Our task concerns H4C8N (P-1). We look for the pressure at which its lattice parameter c is 8.8754 Å, within 0.0100 Å. The calculations use PET-OMat-S+D3(BJ) and run in UPET. Only the following settings can be chosen for a run: 0, 1, 2, 3 and 4 GPa.

Let us start with 2 GPa. The result is 8.7350 Å. The current value is too low. Here the physics helps, since pressure usually shortens the lattice parameters. The next setting is therefore 1 GPa. It gives 8.8046 Å. The last two runs define a straight line. That line hits the target near 0.0 GPa. We run at 0 GPa, the nearest setting, and obtain 8.8793 Å. The result is close enough to the target of 8.8754 Å. We can stop the search now.